**Screening crystals that contain selenium for a desired minimum direct gap**

Which of 10 crystals that contain selenium has a minimum direct gap of 1.297 eV, within a tolerance of 0.050 eV? To answer this, the minimum direct gap of individual candidates is calculated in turn with LDA in PySCF. The calculations were performed on crystal structures that had first been relaxed with PBE. The following table lists the known mean atomic mass of each candidate.

```
candidate	mean atomic mass (u)
CaSe (rock salt)	59.52
GeSn4Te4Se (R3m)	113.68
SnSeS (Imma)	76.58
Cd5PbTe5Se (P3m1)	123.85
Al2SeS (Pmn2_1)	41.25
ZnCdSeS (P3m1)	72.21
Cs2TeSe2 (Cmc2_1)	110.27
ZnCd3Se4 (P-43m)	89.81
SnSe2 (Fd-3m)	92.22
AlAgSe2 (I-42d)	73.20
```

Earlier results for crystals that contain selenium show that those with a higher mean atomic mass mostly have a smaller minimum direct gap. This tendency guides the choice of candidates here. For CaSe, the first crystal considered, the minimum direct gap comes out as 2.908 eV. This value is too high, so a crystal with a higher mean atomic mass is considered next: GeSn4Te4Se, whose mean atomic mass is 113.68 u. It gives 0.368 eV. The straight line defined by the last two results reaches the target at a mean atomic mass of approximately 93.87 u. The next calculation is therefore made for SnSe2, whose mean atomic mass of 92.22 u is closest, and gives 0.377 eV. To raise the result, a candidate with a lower mean atomic mass is selected, namely ZnCdSeS (72.21 u). It yields 0.794 eV. The search ends here without success. On the basis of the results so far and the rule that directed the search, the wanted crystal would have a mean atomic mass between 59.52 u and 72.21 u. Among the candidates not yet tried, none lies in this interval. The closest value reached was ZnCdSeS's, 0.794 eV.